Dependence of the density of NiSi (Pnma) on biaxial strain in the (001) plane

The biaxial strain in the (001) plane required for the density of NiSi (Pnma) to reach 6.075 g/cm³, within a tolerance of 0.008 g/cm³, is located by a series of PBEsol runs in SIESTA. The accessible settings were limited to 0, +1, +2 and +3 %, and no intermediate values were considered.

An initial run at +1 % yields 6.010 g/cm³. 0 % was tried next, because the value so far was too low and stretching a crystal usually lowers its density. It gave 6.074 g/cm³. The tolerance is therefore satisfied, and the search was completed after two runs.